The question is which biaxial strain in the (001) plane brings the volume per atom of HfTiCN (P4/mmm) to 11.05 Å³, within 0.01 Å³. Calculations with optB88-vdW in CP2K 2026.2 answer it. The available settings are 0, +0.5, +1 and +1.5 %. No others can be run.

Starting at +1 % yields 11.13 Å³. The value so far is too high. It is known that stretching a crystal usually gives it more volume. This points to 0 %. The run there gave 10.96 Å³.

A straight line through the last two runs reaches the target near +0.53 %. The nearest available setting is +0.5 %. It gives 11.05 Å³. The result lies within the tolerance. No further runs are needed.